## Searching crystals that contain titanium for a chosen formation energy

There are 11 crystals that contain titanium to choose from, and the one wanted has a formation energy of -0.856 eV/atom, to within 0.100 eV/atom. Its formation energy is found by calculations with MS2 in GPAW 26.7.0, done for one candidate after another.

The following table shows the mean nearest-neighbour distance of the candidates, which is known from earlier calculations.

```
candidate              mean nearest-neighbour distance (Å)
TiV (WC type)                                        2.768
TiMo (CsCl type)                                     2.728
TiGaAu (half-Heusler)                                2.611
TiSiO4 (Cmmm)                                        1.830
TiTaAl2 (Cmmm)                                       2.808
TiCo2Ir (P4/mmm)                                     2.577
TiRhAs (half-Heusler)                                2.532
Na2TiWO6 (R3)                                        1.962
TiN (rock salt)                                      2.117
TiMnIrGe (F-43m)                                     2.582
TiRu (CsCl type)                                     2.653
```

The choice of candidates was guided by a trend seen in earlier results for crystals that contain titanium: those with a larger mean nearest-neighbour distance mostly have a higher formation energy.

The first candidate is TiV, and its formation energy comes out as 0.219 eV/atom. This is too high, so the next candidate has a smaller mean nearest-neighbour distance: TiCo2Ir, with 2.577 Å. It gives -0.454 eV/atom. A straight line through the two latest results points to a mean nearest-neighbour distance near 2.463 Å. The remaining candidate closest to this is TiRhAs (2.532 Å). The calculation yields -0.903 eV/atom. Since this lies within the tolerance, this crystal is the one being searched for.